Here the biaxial strain in the (0001) plane is varied until the calculated density of SiSnC2 (P6_3mc) lies within 0.010 g/cm³ of 5.495 g/cm³. All runs use PBEsol in Quantum ESPRESSO. Calculations are limited to a fixed set of settings, namely -2.4, -1.6, -0.8 and 0 %.

The first run, at 0 %, gives 5.419 g/cm³.
The value obtained so far is too low. Because stretching a crystal usually lowers its density, the search moves to −1.6 %, which gives 5.570 g/cm³.
The linear estimate from the last two runs is about −0.81 %. Taking the nearest available setting, −0.8 %, the calculation gives 5.494 g/cm³.
The run at −0.8 % gives 5.494 g/cm³, which meets the target of 5.495 g/cm³. In total, three runs were needed.